The task is to find the pressure at which AgCl (rock salt) has a minimum direct gap of 3.147 eV. A result within 0.020 eV counts. We use WC in Elk. A note on structures. These were relaxed with PBEsol before the calculations here. The answer must come from the settings we can actually run. Those are 0, 1.5, 3 and 6 GPa, and only those.

Run one, at 0 GPa, gives 3.047 eV. The first run sat at the edge of the available settings. Its result was too low, so every remaining candidate lies on one side. We try 3 GPa and get 3.194 eV.

A linear estimate gives about 2.0 GPa. We pick 1.5 GPa, the closest available setting. The run gives 3.107 eV. The search ends without a match. Settings 1.5 GPa and 3 GPa are neighbours, and the target of 3.147 eV falls between their results. Neither result is close enough. The nearer one is 1.5 GPa, at 3.107 eV. Drawing a straight line between them, we would expect the target at about 2.2 GPa.